Calculations with r2SCAN in VASP were run on one candidate at a time to find which of 12 crystals of two elements had a mean nearest-neighbour distance of 2.589 Å, within 0.020 Å.

Values of mean atomic mass, available in advance for all candidates, are listed here.

| candidate | structure | mean atomic mass (u) |
|---|---|---|
| GaO | I4/mmm | 42.9 |
| MgAg3 | Cu3Au type | 87.0 |
| GaP | rock salt | 50.3 |
| Cu3Ag | Cu3Au type | 74.6 |
| Al7Cu | C2/m | 31.6 |
| CdP2 | P4_32_12 | 58.1 |
| TiW7 | P2/m | 166.8 |
| TiMo7 | Cmmm | 89.9 |
| NiPd | P-3m1 | 82.6 |
| MgS | zinc blende | 28.2 |
| Cu5Mo | P6_322 | 68.9 |
| La4Sb3 | I-43d | 131.6 |

For crystals of two elements, earlier results indicated that mean nearest-neighbour distance mostly rose with mean atomic mass, with a higher mean atomic mass giving a larger mean nearest-neighbour distance. Candidates were chosen accordingly.

1. MgAg3 was calculated first and gave 2.913 Å.
2. The value was too high. The search moved to a lower mean atomic mass with GaO (42.9 u), which gave 2.010 Å.
3. A straight line through the last two results gave about 71.2 u for the mean atomic mass at the target. The candidate left closest to this was Cu5Mo, at 68.9 u, and it gave 2.563 Å.
4. The last two results, joined by a straight line, suggested a mean atomic mass of about 70.1 u. The next run was therefore for Cu3Ag, at 74.6 u, and gave 2.637 Å.

Outcome of the search: no match. Following the results and the rule used to choose candidates, the mean atomic mass of the wanted crystal was expected to lie between 68.9 u and 74.6 u. No untried candidate was in that window. The closest value, 2.563 Å, came from Cu5Mo.